## Determination of the thickness of a film with (11-20) faces that gives Al2InN3 (P3m1) a prescribed electron affinity

The question considered here is at which thickness of a film with (11-20) faces the electron affinity of Al2InN3 (P3m1) reaches 3.860 eV, to within 0.010 eV. It is answered by calculations with r2SCAN in the unnamed plane-wave code. The available settings are restricted to 4.9, 6.5, 8.1 and 9.8 Å, and no intermediate values can be computed.

Starting at 4.9 Å, one obtains 4.004 eV. The next run uses 8.1 Å and gives 3.836 eV. It was chosen because the first run, at a setting at one end of the range, had given a value that was too high, which left only settings on one side.

The target lies between the results at 4.9 Å and 8.1 Å, so the next run is at 6.5 Å, between the two. It gives 3.860 eV. It agrees with the target of 3.860 eV within the tolerance, which concludes the search.

The runs described above are listed below in the order in which they were carried out.

<table>
<tr><th>thickness (Å)</th><th>electron affinity (eV)</th></tr>
<tr><td>4.9</td><td>4.004</td></tr>
<tr><td>8.1</td><td>3.836</td></tr>
<tr><td>6.5</td><td>3.860</td></tr>
</table>